### Biaxial strain in the (0001) plane as a control parameter for the minimum direct gap of Ga6In2Se5S3 (P3m1)

We want to find the biaxial strain in the (0001) plane at which Ga6In2Se5S3 (P3m1) has a minimum direct gap of 0.900 eV, to within 0.020 eV. The calculations are done with PBE+D3(BJ) in Quantum ESPRESSO. In this protocol, the allowed settings are fixed to -2.25, -1.5, -0.75 and 0 %. Intermediate settings cannot be run.

The first run, at 0 %, gives 0.622 eV.

The first run used a setting at one end of the available range, and its result came out too low. Only settings on one side are left to try, so the next run uses -0.75 %. It gives 0.755 eV.

From a linear estimate through the two most recent runs, the target should lie at about -1.57 %. The next run is at -1.5 %, the nearest available setting, and gives 0.903 eV.

The result is within the tolerance, which completes the search. In total we made three runs.